# A wanted minimum direct gap among films that contain calcium

We look for a minimum direct gap of 1.724 eV, within 0.200 eV, among 11 films that contain calcium. Each candidate is calculated in turn with PBEsol in GPAW.

From previous calculations, the mean nearest-neighbour distances of the candidates are:

| candidate | crystal structure | film | mean nearest-neighbour distance (Å) |
|---|---|---|---|
| CaCdF4(11-20) | R-3m | 7.6 Å | 2.260 |
| CaS(001) | rock salt | 11.3 Å | 2.792 |
| BaCaZr2O6(100) | Imm2 | 8.8 Å | 2.100 |
| Ca2TeSe(11-20) | R3m | 7.1 Å | 2.810 |
| Ba2CaMoO6(110) | Fm-3m | 5.9 Å | 2.089 |
| CaSO4(001) | Cmcm | 3.5 Å | 1.640 |
| CaTe(001) | rock salt | 9.4 Å | 3.105 |
| CaGe2(11-20) | P6_3mc | 8.0 Å | 2.639 |
| CaMgTe2(11-20) | P3m1 | 7.1 Å | 2.808 |
| CaCl2(010) | Pnnm | 16.0 Å | 2.689 |
| Ca2BrN(11-20) | R-3m | 5.5 Å | 2.457 |

In previous results for films that contain calcium, the minimum direct gap is mostly smaller when the mean nearest-neighbour distance is larger. That trend guides which candidate to try. The first candidate is CaCl2(010), with a minimum direct gap of 5.280 eV. Since the value lies above the target, we take CaTe(001), whose mean nearest-neighbour distance is larger at 3.105 Å. Its result is 1.672 eV. So this crystal meets the target 1.724 eV, and no further candidates need to be checked.